The question is which biaxial strain in the (0001) plane brings the volume per atom of GaSe (R3m) to 24.5 Å³ within 0.1 Å³. It is answered by runs with r2SCAN+D3(BJ) in VASP. Results can be obtained at -1.2, 0, +1.2 and +2.4 % only.

At -1.2 %, the first calculation gives 24.1 Å³. So far the value is too low. It is known that stretching a crystal usually gives it more volume. This points to 0 % as the next setting. The result is 24.5 Å³. The run at 0 % gives 24.5 Å³, which meets the target. The search took two runs.